Goal: which of 12 crystals that contain magnesium has a mean nearest-neighbour distance of 2.429 Å, within 0.030 Å? Mean nearest-neighbour distance calculated one candidate at a time, with PBEsol in VASP 6.6.1.

Table of candidates with their known mean atomic mass:

```
candidate      structure  mean atomic mass (u)
Mg2Zn3Cd3O8         P3m1                 44.37
MgF2                Pa-3                 20.77
MgZn5S6             P31m                 45.30
MgPdTe4           P2_1/c                106.85
CaMgZn2Sn2Se8         C2                 76.02
MgZnSiGeO6            R3                 28.64
MgGa2SiAs4         I-42m                 61.44
Mg2SiO4            I-42d                 20.10
MgTiB2O6             R-3                 18.98
MgCu2             P6/mmm                 50.47
Mg2ZnN2            P-3m1                 28.40
MgZn3Te2Se2           Pm                 79.20
```

We pick using a trend seen before in crystals that contain magnesium. Those with a higher mean atomic mass mostly have a larger mean nearest-neighbour distance. The trend is not assumed beyond crystals that contain magnesium.

Started with MgZn5S6. Got 2.329 Å.

Under target, so higher mean atomic mass next. Candidate MgGa2SiAs4, mean atomic mass 61.44 u. Result: 2.416 Å.

The crystal we looked for is found. The search ends.